Which of 8 crystals of two elements has a density of 3.76 g/cm³, within 0.20 g/cm³? To answer this, PET-OMAD-S+D3(BJ) calculations are run in UPET 0.3.1 on one candidate after another.

The known values of the mean atomic mass for the candidates are collected in the following table.

```
candidate,structure,mean atomic mass (u)
ClF3,Cmc2_1,23
Bi2S3,R-3m,103
CuBr,zinc blende,72
AgI,wurtzite,117
BrF3,Cmc2_1,34
BeS,rock salt,21
CdSb,Pbca,117
SnO2,Fddd,50
```

Among crystals of two elements, earlier results show that those with a higher mean atomic mass mostly also have a higher density. This trend guided the choice of candidates.

For AgI, the first candidate, the density is 6.04 g/cm³. This is too high, so a crystal with a lower mean atomic mass is tried next: CuBr, whose mean atomic mass is 72 u. It gives 5.66 g/cm³. As this is above the target, the next candidate is BrF3, whose mean atomic mass of 34 u is lower. Its calculation yields 3.44 g/cm³. A linear estimate from the two most recent results places the target near a mean atomic mass of 39 u. Among the crystals left, SnO2, with 50 u, is closest and yields 3.72 g/cm³. With this result the search is complete: this crystal is the one that was looked for, and it took four runs to find it.